**A screen of crystals of space group Pmmm by shear modulus**

The question here is which of 12 crystals of space group Pmmm reaches a shear modulus of 106.2 GPa, within 2.0 GPa. Candidates are calculated one after the other with PET-MAD-S 1.6, using UPET.

For each candidate, the mean nearest-neighbour distance is already known from previous calculations. These values are listed below.

```
candidate,mean nearest-neighbour distance (Å)
CdSiB4,2.02
Y2PICl2,2.80
Cs2Pb2Br3Cl3,3.12
ZrTi3Si4,2.63
CsKCa2As2,3.16
TiNbSi2,2.59
Zr2Pb2N3F3,2.26
TiVSi2,2.56
BaLaAg10,2.89
ZrAlB4,2.00
ZnCu2Hg,2.59
TiTaSi2,2.58
```

Among crystals of space group Pmmm, earlier results suggest that the shear modulus mostly falls as the mean nearest-neighbour distance rises. The search uses this to choose the next candidate.

1. The first candidate is CdSiB4, and its shear modulus comes out as 46.4 GPa.
2. That is below the target. The next candidate therefore has a smaller mean nearest-neighbour distance: ZrAlB4, at 2.00 Å, which gives 106.5 GPa.

The search stops here, since this crystal is the one that was looked for.